The target is a density of states near the Fermi level of 1.17 states/eV per atom, with a tolerance of 0.03 states/eV per atom. There are 13 films that contain zirconium to choose from. We calculate them one at a time, with r2SCAN in VASP 6.6.1.

Before we start, let us look at what is known. Earlier calculations provide the mean nearest-neighbour distance of each candidate. The table lists them.

```
candidate       crystal structure    film  mean nearest-neighbour distance (Å)
ZrTi4N5(001)                 Immm  15.2 Å                                 2.08
ZrTi2N3(001)                 Immm  13.8 Å                                 2.11
ZrTiN2(110)                P4/mmm  11.0 Å                                 2.16
ZrNi(010)                    Cmcm  19.7 Å                                 2.63
ZrCuSiAs(100)              P4/nmm   5.5 Å                                 2.52
ZrC(001)                rock salt   9.3 Å                                 2.30
Zr2Ir(101)                 I4/mcm   4.3 Å                                 2.59
Zr2Rh(101)                 I4/mcm   8.4 Å                                 2.66
ZrHf2TiN4(010)               C2/m   6.3 Å                                 2.08
ZrHf5N6(100)                 C2/m  20.3 Å                                 2.21
ZrAg(110)                  P4/nmm   9.7 Å                                 2.86
ZrTiNbN3(110)                I4mm   4.4 Å                                 2.11
Zr2HfN3(010)                 Immm   9.1 Å                                 2.20
```

We can use earlier results for films that contain zirconium. In these, a larger mean nearest-neighbour distance usually comes with a higher density of states near the Fermi level. So the mean nearest-neighbour distance helps us choose.

We start with ZrHf2TiN4(010). The calculation gives 0.50 states/eV per atom. The value lies below the target. The next candidate should have a larger mean nearest-neighbour distance. Zr2Rh(101) has 2.66 Å, and it gives 1.16 states/eV per atom. This crystal is the one we wanted. The search ends after two runs.